For LiZnP (half-Heusler), the question is which share of P replaced by As yields a mean nearest-neighbour distance of 2.4784 Å, within 0.0040 Å. The answer is sought through SCAN calculations performed with GPAW. Results can be obtained at 0, 25, 50, 75 and 100 %. Intermediate or additional settings are not available.

Starting at 0 %, the value obtained is 2.4649 Å. An extreme setting was used for the first run, and the resulting value fell short of the target. The remaining settings all lie on one side of it. Of these, 50 % came next and gave 2.4932 Å. A linear estimate from the last two results places the target near 24 %. At 25 %, the closest setting available, the value is 2.4790 Å. This meets the target within the tolerance. The search concludes after three runs.